# Which of the crystals of space group Imm2 had the wanted maximum zone-centre phonon frequency without LO shift

Among 16 crystals of space group Imm2, one was sought with a maximum zone-centre phonon frequency without LO shift of 169 cm⁻¹, within 20 cm⁻¹. The SevenNet-0 calculations, run in SevenNet, took one candidate at a time. Below are the candidates together with their mean nearest-neighbour distance, as found in earlier calculations.

```
candidate     mean nearest-neighbour distance (Å)
Nb2SiS                                      2.565
ZrTiNbN3                                    2.196
GaIn2Sb3                                    2.764
Ti2Mo2CN                                    2.085
Hf2SiC                                      2.243
TaMoN2                                      2.222
SrSc2HfO6                                   2.079
Si2Ge3Sn                                    2.470
In2Ag2Au3Sn2                                2.829
NbCrWN3                                     2.075
HfTaSiO6                                    1.983
VWN2                                        2.102
La2GaPd2As                                  2.740
KScCuO3                                     2.034
ScAu7Pt                                     2.855
SrCaRu2O6                                   2.085
```

Previous calculations on crystals of space group Imm2 had shown a tendency for the maximum zone-centre phonon frequency without LO shift to be lower when the mean nearest-neighbour distance was larger. That tendency guided which candidate came next. VWN2 was calculated first. Its maximum zone-centre phonon frequency without LO shift came to 499 cm⁻¹. Since the value was above the target, La2GaPd2As was tried next, with a larger mean nearest-neighbour distance of 2.740 Å. The result was 192 cm⁻¹. The last two points, on a straight line, placed the target at a mean nearest-neighbour distance of about 2.788 Å. Among those left, GaIn2Sb3 with 2.764 Å came closest. Its result was 170 cm⁻¹. This was the crystal in question, since its value lay within the tolerance of the target.